## Reaching a target Fermi velocity in Ti2C (R-3m) by adjusting the biaxial strain in the (10-10) plane

We seek the biaxial strain in the (10-10) plane at which Ti2C (R-3m) has a Fermi velocity of 2.971 ×10⁵ m/s, to within 0.005 ×10⁵ m/s. The answer comes from PBE calculations run in FLEUR MaX-R8.1. Before these calculations, all structures had been relaxed with PBEsol. Calculations are available only at -1.5, -1, -0.5 and 0 %.

The initial run is made at 0 % and gives 2.937 ×10⁵ m/s. The opening run, at an outermost setting, returned a value below the target. All remaining candidates lie on one side of it. The search continues with -0.5 %, which gives 2.969 ×10⁵ m/s. This lies within the tolerance of the target, and the search ends.